Which of 12 single layers has an electron affinity of 3.722 eV, within 0.090 eV, is determined by calculating the electron affinity of one candidate at a time with PBE in GPAW with local orbitals.

The table below lists the band gap of each candidate, taken from earlier calculations.

| candidate | band gap (eV) |
|---|---|
| GaAuBr4 | 0.76 |
| LiGaBr4 | 2.10 |
| GeTe | 0.91 |
| PbS | 1.46 |
| GaCuBr4 | 0.31 |
| GeSnBi2Sb2Te8 | 0.65 |
| WTeSe | 1.18 |
| Pb4SO3 | 1.53 |
| ZrSnSe2S2 | 0.00 |
| MoTe2 | 1.04 |
| GaAgBr4 | 1.42 |
| PbO | 2.46 |

The selection relies on a trend seen in earlier results for single layers: a larger band gap mostly accompanies a smaller electron affinity.

The first candidate is Pb4SO3, with a calculated electron affinity of 2.457 eV. As the result lies below the target, GaAuBr4 is chosen next for its smaller band gap of 0.76 eV. It yields 4.425 eV. Joining the two latest results by a straight line gives a band gap of roughly 1.04 eV for the target. Among those left, MoTe2, with 1.04 eV, lies nearest. Its result is 3.757 eV. This lies within the tolerance, which identifies this crystal as the one sought.